At which strain along [0001] under uniaxial stress does the Fermi velocity of Mn2TeS (R-3m) come to 2.456 ×10⁵ m/s, within 0.020 ×10⁵ m/s? Calculations with PBEsol in GPAW answer the question. For this question, the data set offers runs at -2.4, -1.2, 0, +1.2 and +2.4 % and nowhere else.

The search begins at 0 %, which gives 2.306 ×10⁵ m/s. The value lies below the target. A single run cannot tell the direction, so we try -2.4 % next and obtain 2.458 ×10⁵ m/s. With this result inside the tolerance, the search is complete. Interpolating the results, we estimate that exactly 2.456 ×10⁵ m/s occurs at about -2.37 %.